Which of the crystals that contain gallium has the wanted formation energy

This search goes through 11 crystals that contain gallium for a formation energy of -0.56 eV/atom, within 0.02 eV/atom. PET-MAD-S 1.6 calculations in UPET treat one candidate at a time. Each candidate's volume per atom is already known from earlier calculations, as listed below.

```
candidate     structure  volume per atom (Å³)
Al2GaSbN2            Cm                  14.7
AlGaIn2SbAs3       Amm2                  27.0
Sc4Al2GaN7         I4mm                  10.3
GaBP2              Ima2                  15.7
Ga6Sb3AsP2         P31m                  24.9
AlGaTlSb3          P3m1                  31.8
YGaH2S2            Pmm2                  13.8
Ti6Al5Ga           C2/m                  16.0
GaIn3As3P          Amm2                  26.3
Ga4As3P            Amm2                  22.2
GaAgTe2           I-42d                  30.8
```

Earlier results for crystals that contain gallium show that those with a larger volume per atom mostly have a higher formation energy. This guides the choice of candidate.

The first candidate is Ga4As3P, with a formation energy of -0.46 eV/atom.

The last result is too high. A smaller volume per atom points to Ti6Al5Ga (16.0 Å³), which gives -0.48 eV/atom.

The result exceeds the target, so a crystal with a smaller volume per atom follows. Al2GaSbN2, with 14.7 Å³, gives -0.55 eV/atom.

This crystal meets the target of -0.56 eV/atom, and the search ends after three runs.